The aim is to find the share of Ti replaced by Hf at which ZrTi3N4 (C2/m) attains a density of states near the Fermi level of 0.359 states/eV per atom, to within 0.005 states/eV per atom. Calculations with PBEsol in VASP 6.6.1 provide the answer. We restrict the runs to 0, 33.3, 66.7 and 100 %, and no intermediate settings are computed.

At 0 %, the first calculation yields 0.401 states/eV per atom. With the first run at the edge of the range and its value too high, every remaining candidate lies on one side. The search turns to 33.3 % and obtains 0.381 states/eV per atom. The two most recent runs define a straight line that meets the target at about 70 %. The run at 66.7 %, the nearest available setting, gives 0.357 states/eV per atom. The value now falls within the tolerance, which ends the search after three runs.